The band gap of 12 crystals that contain indium is calculated one candidate at a time, with HSE03 in the unnamed code, until one reaches 2.09 eV within 0.20 eV. Before these calculations, each structure was relaxed with PBE. For all candidates the mean atomic mass is known and listed below.

| candidate | mean atomic mass (u) |
|---|---|
| Li7InO4 (C2/m) | 18.95 |
| LaInCu2O4 (C2/m) | 55.60 |
| ScGaInSb3 (I4mm) | 99.13 |
| KInF4 (I-4m2) | 38.32 |
| YAl6InO12 (P1) | 27.88 |
| YIn2N3 (P-3m1) | 60.09 |
| InBPN (P3m1) | 42.65 |
| YSc2In3N6 (Cm) | 50.61 |
| In2S3 (R-3) | 65.16 |
| GaInO3 (Cm) | 46.51 |
| Al2GaIn2P5 (Pm) | 50.82 |
| In2PN (R3m) | 68.66 |

Among crystals that contain indium, those with a higher mean atomic mass have mostly had a smaller band gap in earlier results, and the search uses this.

1. In2S3 is calculated first and gives 1.03 eV.
2. The result lies below the target, so YSc2In3N6 is tried next, as its mean atomic mass is lower (50.61 u). It gives 2.28 eV.

This meets the target within the tolerance, so the search ends here with this crystal.